**Searching for a wanted band gap across crystals that contain sulfur**

Among 9 crystals that contain sulfur, we look for one whose band gap comes to 1.9 eV, allowing 0.1 eV either way. We calculate the band gap with HSE06@PBE in GPAW, one crystal at a time. These calculations did not relax the structures themselves. The structures had already been relaxed with rev-vdW-DF2.

Before we start, it helps to look at the known mean atomic mass of each candidate, listed below.

```
candidate   structure  mean atomic mass (u)
Ga2SeS            R3m                 62.62
WMoSe3S          P3m1                 91.46
GeSn3S4            Cm                 69.62
Pb4SeS3        P4/mmm                125.49
Al2SeS            R3m                 41.25
WMoS4           P-6m2                 68.01
W4Te7S             Pm                138.38
Sn2SbS2Cl3     Cmc2_1                 66.21
GePbS3         P2_1/c                 75.20
```

Earlier calculations on crystals that contain sulfur show a trend that guides our choice: crystals of this kind with a higher mean atomic mass mostly have a smaller band gap.

Our first choice is GeSn3S4, and the calculation gives 1.0 eV.

Too low, so next comes Al2SeS with a lower mean atomic mass of 41.25 u, giving 2.0 eV.

This matches the target of 1.9 eV, so this crystal is the one we were looking for. The search took two runs.